We want to find the share of Ga replaced by Al at which the effective electron mass of ScGa3In2N6 (Cm) comes to 0.227 mₑ, to within 0.007 mₑ, using PW91 calculations in SIESTA. The crystal structures were relaxed beforehand with PBE, a different method from the one used for these values. Only the settings 0, 33.3, 66.7 and 100 % are available for runs.

At 0 %, the starting point, the result is 0.143 mₑ.

The first run already used the setting at the end of the range, and its value came out too low. Only settings on one side remain, so the next run used 33.3 %, which gave 0.167 mₑ.

The last step went the right way but not far enough, so the next run is at 100 %, further on. It gives 0.239 mₑ.

Between 33.3 % and 100 % the value passes the target, so we tried 66.7 % next. The result is 0.206 mₑ.

Settings 66.7 % and 100 % sit next to each other and their results enclose the target of 0.227 mₑ. Neither is close enough to count. The nearer one is 100 %, which gave 0.239 mₑ. Drawing a straight line between the two results, the target would be met at roughly 88 %.